Can one of 14 crystals of space group P31m reach a density of 5.317 g/cm³? A match within 0.100 g/cm³ counts. We test candidates one after another with MACE-MPA-0, run in MACE.

The table below gives the mean atomic mass of each candidate, which is known in advance.

| candidate | mean atomic mass (u) |
|---|---|
| Al3B3SbP2N3 | 28.3 |
| MgZn2O3 | 33.8 |
| GePb6C5 | 114.7 |
| MgZn3Cd2O6 | 45.1 |
| Zn6Te5Se | 92.4 |
| Zr2HfSi3C6 | 43.1 |
| MgCd5O6 | 56.9 |
| Al3Ga2InP6 | 43.4 |
| ZnBe5Cd3Hg3S12 | 59.8 |
| TiAlN | 29.6 |
| B6As2PN3 | 24.0 |
| YSc3Ga3In2P9 | 52.3 |
| Mg2Zn3CdS6 | 45.8 |
| V5Mn5Si6 | 43.6 |

The choice follows a trend seen in earlier results for crystals of space group P31m. In these crystals, the density mostly rises with the mean atomic mass. A higher mean atomic mass usually means a higher density. The search begins with TiAlN. The calculation gives 4.268 g/cm³. That falls short. Next is Mg2Zn3CdS6, whose mean atomic mass is higher at 45.8 u. The calculation yields 3.431 g/cm³. Against expectation, Mg2Zn3CdS6 moved the value away from the target. The mean atomic mass is only part of the story. We keep looking. To bring the value up, we need a higher mean atomic mass. Zn6Te5Se has 92.4 u and gives 5.338 g/cm³. This crystal is the one that was sought, and the search stops.